Target: a volume per atom of 15.8 Å³ within 0.2 Å³, among 12 crystals that contain tungsten. Each candidate was calculated individually with r2SCAN using the unnamed plane-wave code. The following table lists the known mean atomic mass of each candidate.

<table>
<tr><th>candidate</th><th>mean atomic mass (u)</th></tr>
<tr><td>TiW3 (Cmmm)</td><td>149.85</td></tr>
<tr><td>TiW7 (P-4m2)</td><td>166.84</td></tr>
<tr><td>V3Ga2WC2 (P3m1)</td><td>62.52</td></tr>
<tr><td>Ta3W (P4/mmm)</td><td>181.67</td></tr>
<tr><td>W2Mo3N5 (P-6m2)</td><td>72.56</td></tr>
<tr><td>TiAlWC (P-3m1)</td><td>67.67</td></tr>
<tr><td>W2S5O (C2/m)</td><td>68.00</td></tr>
<tr><td>V3W (Fm-3m)</td><td>84.17</td></tr>
<tr><td>RuW (Imma)</td><td>142.45</td></tr>
<tr><td>Zr2HfNbW4Si8 (Pm)</td><td>88.37</td></tr>
<tr><td>ZrWMo2Si4 (Pmm2)</td><td>72.41</td></tr>
<tr><td>TaW3 (R-3m)</td><td>183.12</td></tr>
</table>

Among crystals that contain tungsten, a higher mean atomic mass has mostly gone with a larger volume per atom in earlier results, and the selection was made accordingly.

1. Starting with Zr2HfNbW4Si8, the volume per atom comes out as 15.5 Å³.
2. The value lies below the target. RuW, whose mean atomic mass is higher at 142.45 u, was calculated next and gives 14.8 Å³.
3. Contrary to the expected trend, the result for RuW is further from the target. The mean atomic mass is therefore not all that counts. Further candidates were calculated. To raise the result, a candidate with a higher mean atomic mass was selected: TiW3, with 149.85 u. It gives 15.9 Å³.

With this result within the tolerance, the search is complete. It required three runs.